To find the biaxial strain in the (001) plane at which the volume per atom of Sr2TiNbO6 (P4/mmm) comes to 12.436 Å³ (within 0.030 Å³), I ran PBE calculations in CP2K. The available runs are at -3, -2, -1 and 0 %, and computing at any other setting was not possible.

Starting at -2 %, the result is 12.610 Å³.

So far the result is too high, and stretching a crystal usually gives it more volume. That points to -3 %, and running it gave 12.435 Å³.

That is within tolerance of the target, so the search stops here.